## Searching among crystals that contain gallium for a given volume per atom

This section seeks, among 15 crystals that contain gallium, a crystal whose volume per atom equals 26.8 Å³ to within 0.7 Å³, with each candidate calculated in turn using PBE+D3(BJ) as implemented in VASP 6.6.1. The search can draw on the mean atomic mass, known for every candidate and set out in the table below.

```
candidate,structure,mean atomic mass (u)
GaIn3Se3S,P3m1,85
Ga4Te2SeS,P3m1,81
AlGaAsN,P-6m2,46
GaAuTeSe,P-6m2,118
Al3Ga5S8,P3m1,43
Ga4SbAs2P,Amm2,73
GaAlN2,P-4m2,31
GaGeTe,R-3m,90
GaAgSeS,Amm2,72
GaB3PN3,Pmm2,22
Ga2SeS,P3m1,63
Al2GaBN4,Cm,24
GaCl,R-3m,53
GaBiCS,R3m,81
GaInSeS,P-3m1,74
```

For crystals that contain gallium, earlier results indicate that a higher mean atomic mass mostly comes with a larger volume per atom. This relation is used to direct the search.

For the first candidate, Ga4SbAs2P, the result is 23.6 Å³. This falls short of the target, and the search therefore turns to a crystal with a higher mean atomic mass, namely GaIn3Se3S (85 u). Its result is 27.2 Å³. The search therefore ends with this crystal, which matches the target of 26.8 Å³ after two runs.